**Finding the biaxial strain in the (100) plane that gives TaNbCN (P4/mmm) a chosen Fermi velocity**

This section describes a search for the biaxial strain in the (100) plane that brings the Fermi velocity of TaNbCN (P4/mmm) to 8.521 ×10⁵ m/s, within a tolerance of 0.020 ×10⁵ m/s. All runs used revPBE in SIESTA. The crystal structures used here had been relaxed beforehand with r2SCAN. The setting can take only the values -2.4, -1.2, 0, +1.2 and +2.4 %, and no other values were available for the calculations.

We started at 0 %, which gives 8.395 ×10⁵ m/s.
Because the value is too low and one run gives no direction, we made a second run at -1.2 %. This yields 8.526 ×10⁵ m/s.
With this, the target of 8.521 ×10⁵ m/s is met within the tolerance, and the search is finished after two runs.
An interpolation between the runs places the exact target of 8.521 ×10⁵ m/s at about -1.15 %.